## The density of crystals that contain bismuth and the closest match to a target

Of 11 crystals that contain bismuth, one is sought whose density comes to 12.7 g/cm³, within 0.3 g/cm³. Each candidate is calculated in turn with LDA in VASP.

The mean atomic mass of the candidates, known in advance, is listed below.

```
candidate           mean atomic mass (u)
BiClO (P4/nmm)                        87
Bi2S2O (P4/nmm)                      100
RhBi (NiAs type)                     156
BiSb (WC type)                       165
ZnBi (rock salt)                     137
CsMgBiO3 (R3m)                        69
AgBiSCl2 (Cmcm)                       84
ZnBi (P4/mmm)                        137
Li3YBi2 (P-3m1)                       88
In2Bi (P6_3/mmc)                     146
Cs2AgBiBr6 (Fm-3m)                   106
```

Earlier results for crystals that contain bismuth show that those with a higher mean atomic mass mostly have a higher density. This guides the choice among the candidates.

Starting with Li3YBi2, the result is 6.9 g/cm³.

The value is too low. With a higher mean atomic mass of 156 u, RhBi is next and gives 12.8 g/cm³.

Its result meets the target of 12.7 g/cm³ within the tolerance, and the search among the crystals ends.